Selecting films that contain aluminium by their electron affinity

Among 11 films that contain aluminium, we searched for one with an electron affinity of 4.32 eV to within 0.06 eV. Each candidate was calculated in turn with HSE06@PBE as implemented in GPAW. Structural relaxation was carried out earlier with a separate method, PBE. The table below lists the band gap of each candidate, taken from earlier calculations.

| candidate | crystal structure | film | band gap (eV) |
|---|---|---|---|
| Al2AsP(11-20) | R3m | 6.0 Å | 1.01 |
| Li2AlGaO4(010) | C2/m | 5.8 Å | 4.78 |
| Al3AsP2(100) | Pmn2_1 | 3.9 Å | 2.94 |
| GaAlN2(11-20) | R3m | 4.7 Å | 2.50 |
| Al2GaAs3(100) | Imm2 | 8.1 Å | 1.82 |
| AlGa2SbP2(010) | – | 12 Å, Sb at the surface | 0.75 |
| AlH3(11-20) | R-3c | 4.5 Å | 4.13 |
| Al2InP3(010) | Imm2 | 12.0 Å | 1.78 |
| Al2GaSbAs2(010) | – | 12 Å, Sb at the surface | 1.16 |
| AlGaS3(100) | C2/m | 22.7 Å | 2.42 |
| AlB2AsP2(11-20) | P3m1 | 8.7 Å | 1.21 |

The search is guided by a trend seen in earlier results for films that contain aluminium. In these, a larger band gap is mostly accompanied by a smaller electron affinity.

Al2AsP(11-20) was calculated first and gave an electron affinity of 4.86 eV. To lower the result, the next candidate needed a larger band gap. AlGaS3(100), with 2.42 eV, gave 4.33 eV. It is therefore the crystal that was looked for. The search required two runs.